PBEsol calculations in GPAW 26.7.0 locate the biaxial strain in its plane that gives VClO (single layer) a film height of 4.850 Å, within 0.010 Å. We can run calculations only at 0, +1.2, +2.4 and +4.8 %.

A first calculation at 0 % returns 4.976 Å.

The search opens at the extreme end of the range, and the result there is too high. That leaves settings on one side only. We run +2.4 % next and obtain 4.846 Å.

The result lies within the tolerance, which ends the search after two runs.